Question: which pressure gives Sb2TeS2 (I4/mmm) a lattice parameter a of 4.39 Å, to within 0.01 Å? Runs with VASP 6.6.1 at the PBEsol level settle it. No setting other than 0, 2, 4 and 8 GPa can be run.

The run at 8 GPa comes first and gives 4.32 Å.

The current value is too low. Pressure usually shortens the lattice parameters, so 4 GPa is the next choice, and it gives 4.38 Å.

The result is within tolerance, which ends the search after two runs.